At which thickness of a film with (11-20) faces does NbN (WC type) reach a work function of 3.472 eV, to within 0.010 eV? This is settled by PW91 calculations run in SIESTA 5.4.2. The geometries used here come from an earlier relaxation with PBEsol. Runs can be done at 4.4, 5.9, 7.3 and 8.8 Å only.

At 8.8 Å, the first calculation returns 3.683 eV.
With the starting run at the edge of the range and its value too high, all remaining candidates lie on one side. Result for 7.3 Å: 3.674 eV.
That step went the right way but not far enough, so the next run goes further, to 5.9 Å. It gives 3.633 eV.
Still short of the target, though the direction was right. Next is 4.4 Å, with 3.468 eV.
Close enough to 3.472 eV. Done after four runs.